At what share of P replaced by As does the mean nearest-neighbour distance of MgGeP2 (I-42d) reach 2.4306 Å, within 0.0040 Å? To be settled by r2SCAN calculations in the unnamed plane-wave code. Only 0, 25, 50, 75 and 100 % can be run, and nothing else is available.

At 0 % the result is 2.3845 Å. A value below the target at the end of the range leaves only one direction open. The run with 25 % comes next and gives 2.3956 Å. Not there yet, though the trend is right. The run at 50 % gives 2.4176 Å. The last two runs, joined by a straight line, meet the target at roughly 65 %. Using 75 %, the nearest available, gives 2.4280 Å. This is close enough to 2.4306 Å, so the search ends here, after four runs.